Starting from 8 crystals of space group I-4, candidates were calculated one by one with r2SCAN+D3(BJ) in VASP to find one with a band gap of 3.101 eV, within 0.200 eV.

The table below lists the volume per atom of the candidates, taken from earlier calculations.

\begin{tabular}{lr}
\hline
candidate & volume per atom (Å³) \\
\hline
LiGeBS4 & 18.70 \\
Mg2SiPbP4 & 23.12 \\
LiGeBO4 & 9.96 \\
GaN5O14 & 12.13 \\
Si4GeSnC2 & 15.78 \\
BPO4 & 10.32 \\
ZnGa2S4 & 20.48 \\
LiGeBSe4 & 22.08 \\
\hline
\end{tabular}

Among crystals of space group I-4, a larger volume per atom mostly went with a smaller band gap in earlier results, and the search made use of this. Mg2SiPbP4 was taken as the first candidate. Its band gap was 1.124 eV. Since the value was too low, LiGeBS4 was calculated next, as its volume per atom of 18.70 Å³ was smaller. The result was 2.982 eV. This crystal met the target of 3.101 eV and was therefore the one sought.